# Picking one crystal from crystals that contain vanadium by its formation energy

Target: a formation energy of -2.99 eV/atom, within 0.10 eV/atom, among 13 crystals that contain vanadium. Calculations run one candidate at a time, with r2SCAN in VASP. Each candidate and its mean nearest-neighbour distance, computed earlier:

| candidate | structure | mean nearest-neighbour distance (Å) |
|---|---|---|
| NbVN2 | P-6m2 | 2.1242 |
| Zr2TiVSi4 | Pmm2 | 2.5690 |
| V2SiC | R-3m | 2.1654 |
| Ti3V2Si3 | P6_3/mcm | 2.5289 |
| ZrVF6 | Fm-3m | 2.0230 |
| Ta5NbV2C8 | P2/m | 2.1848 |
| HfVCN | I-4m2 | 2.1353 |
| TiTa2VSi4 | Pmm2 | 2.5834 |
| Ta3VO10 | P1 | 1.8421 |
| HfV3C4 | Pm-3m | 2.1465 |
| V3Cr5 | P4/mmm | 2.4640 |
| V2Zn2O7 | C2/m | 1.7683 |
| TaVSi2As2 | P4mm | 2.5613 |

Earlier results for crystals that contain vanadium show that those with a larger mean nearest-neighbour distance mostly have a higher formation energy. This guides the choice.

The first candidate is Zr2TiVSi4. Its formation energy comes out as -0.52 eV/atom.

Since the value is too high, Ta3VO10 is tried next for its smaller mean nearest-neighbour distance of 1.8421 Å. It gives -2.93 eV/atom.

The search ends here, with this crystal as the answer.